## Search among crystals that contain gallium for a crystal with a given band gap

Among 9 crystals that contain gallium, we look for one with a band gap of 0.26 eV within 0.05 eV, calculating candidates one at a time with WC in GPAW.

Values of mean nearest-neighbour distance for all candidates, taken from earlier calculations, are as follows.

```
candidate,structure,mean nearest-neighbour distance (Å)
GaB3P4,P-43m,2.05
Ga2SbAs,P-4m2,2.53
AlGa2As3,I-4m2,2.46
GaInSbAs,P3m1,2.61
YGa3Pt,I-4m2,2.60
ZnGa4CdO8,F-43m,2.01
GaIn2Sb2P,Imm2,2.63
GaInO3,P6_3/mmc,2.01
Ga2CdSiAs4,I-42m,2.42
```

The choice uses the trend found earlier for crystals that contain gallium: a larger mean nearest-neighbour distance mostly comes with a smaller band gap.

The first candidate, Ga2SbAs, gives 0.00 eV. The value falls short of the target, so Ga2CdSiAs4, with a smaller mean nearest-neighbour distance of 2.42 Å, comes next and gives 0.30 eV. It is thus the crystal sought, identified after two runs.